**Finding a crystal with a target ionisation energy among films that contain germanium**

The task is to pick, from 11 films that contain germanium, a crystal whose ionisation energy is 6.811 eV, within 0.200 eV. The ionisation energy is computed with r2SCAN in VASP, one candidate after another. The atomic positions and cell shapes were taken from a prior LDA relaxation.

The band gap values below come from earlier calculations, one for each candidate.

| candidate | crystal structure | film | band gap (eV) |
|---|---|---|---|
| GeO2(0001) | P3_121 | 11.2 Å | 3.8 |
| Sc2GeTe3Se(010) | Imm2 | 5.7 Å | 0.5 |
| GeSnS2(010) | Cm | 7.7 Å | 0.9 |
| GeS2(0001) | P3_221 | 9.2 Å | 1.6 |
| SiGeO4(100) | P-42_1m | 8.5 Å | 3.8 |
| Sc2GeTe2Se2(100) | Imm2 | 8.3 Å | 0.5 |
| GeSn(10-10) | wurtzite | 3.7 Å, H-capped | 1.6 |
| Si2GeN4(010) | P2_1/m | 7.4 Å | 1.3 |
| Ge2Sb2Se5(010) | Cm | 11.2 Å | 0.6 |
| Ge5Te4S(010) | Cm | 6.1 Å | 0.5 |
| Si3Ge(100) | C2/m | 18.9 Å, H-capped | 1.0 |

Earlier results for films that contain germanium suggest that a larger band gap usually goes with a higher ionisation energy, and we use that to guide the choice.

I started with GeO2(0001), whose ionisation energy comes out as 8.667 eV. That is too high, so the next candidate should have a smaller band gap: GeS2(0001), with 1.6 eV. It gives 6.889 eV. With this result the crystal counts as a match for 6.811 eV, and no further candidates need to be checked.